At which pressure does the density of TaVMoSi6 (P2) reach 6.670 g/cm³, within 0.010 g/cm³? Calculations with PBE in VASP answer this. Calculations can be run at 0, 1.5, 3 and 6 GPa only.

At 1.5 GPa the result is 6.727 g/cm³.

The value so far is too high. Since pressure raises the density, the next run uses 0 GPa, which gives 6.674 g/cm³. That is close enough to the target, so the search stops here.